# Selecting one of the films that contain sulfur by its electron affinity

This experiment searches 12 films that contain sulfur for an electron affinity of 2.9 eV, with a tolerance of 0.1 eV. The electron affinity of each candidate is obtained separately with SCAN in VASP. No relaxation was performed at this stage. The structures had already been relaxed with r2SCAN. Earlier calculations give the following values of band gap for the candidates.

```
candidate,crystal structure,film,band gap (eV)
ZrHfS4(100),I-4m2,5.1 Å,1.610
Cd2HgS3(11-20),P3m1,4.1 Å,2.026
InAgS2(010),Pna2_1,16.3 Å,1.265
Cd2HgTe2S(010),Imm2,4.5 Å,1.590
ZrSeS(110),Imma,10.7 Å,0.866
YbS(001),rock salt,11.3 Å,2.373
Ag2SO4(010),Fddd,14.2 Å,1.587
KYS2(11-20),R-3m,4.1 Å,3.526
Zr2HfS6(10-10),P-3m1,8.1 Å,1.562
ZnPbSeS(10-10),P6_3mc,10.2 Å,1.315
Hg3TeS2(11-20),P3m1,8.8 Å,0.841
CdS(110),zinc blende,10.3 Å,1.927
```

For films that contain sulfur, previous results show that the electron affinity is mostly smaller where the band gap is larger. The next candidate is chosen with this in mind. Candidate 1: ZrHfS4(100). Result: 4.9 eV. Since the value lies above the target, KYS2(11-20) is chosen for its larger band gap of 3.526 eV. Its result is 2.1 eV. Since the value lies below the target, YbS(001) is chosen for its smaller band gap of 2.373 eV. Its result is 2.9 eV. That identifies the crystal in question, and the search stops here.